Target: an effective electron mass of 0.203 mₑ, within 0.050 mₑ, among 13 crystals of space group R3m. Each candidate is calculated separately with PBE in VASP 6.6.1.

For each candidate, the minimum direct gap from earlier calculations is as follows.

| candidate | minimum direct gap (eV) |
|---|---|
| Cd3PbS4 | 1.430 |
| KLiTa2O6 | 2.679 |
| AlInCdO4 | 1.066 |
| KBS2 | 0.361 |
| RbLiTa2O6 | 2.716 |
| Al5BiSb4 | 0.703 |
| HfSnPb2O6 | 3.000 |
| Ga3B2P5 | 0.906 |
| B4SbAsP2 | 1.640 |
| KNO3 | 2.969 |
| RbScPBr | 2.126 |
| Li4Y3GaSe8 | 0.708 |
| Ba3AsPO8 | 4.328 |

Among crystals of space group R3m, a larger minimum direct gap mostly goes with a larger effective electron mass, according to earlier results. The choice of the next candidate follows this trend.

1. Run 1: Li4Y3GaSe8, effective electron mass 0.351 mₑ.
2. This is too high, so a crystal with a smaller minimum direct gap is next: KBS2, with a minimum direct gap of 0.361 eV. It gives 0.194 mₑ.

This meets the target within the tolerance, and the search among the crystals ends here.